### Search over thickness of a film with (10-10) faces for a given minimum direct gap of InSb (wurtzite)

For InSb (wurtzite), the thickness of a film with (10-10) faces is varied until the minimum direct gap is within 0.050 eV of 0.617 eV. The runs use r2SCAN in VASP 6.6.1. The available settings are limited to 4, 8, 11.9 and 15.9 Å.

The initial run is at 4 Å. It gives 1.667 eV. The first run used the setting at one end of the range. Its value was too high. Only settings on one side are left, so 8 Å is next. It gives 1.022 eV. Since the last step fell short of the target, the next setting is 11.9 Å. The result is 0.830 eV. The last step went the right way but not far enough, so the next run is at 15.9 Å. It gives 0.651 eV. With this result the target of 0.617 eV is met within the tolerance, after four runs in total.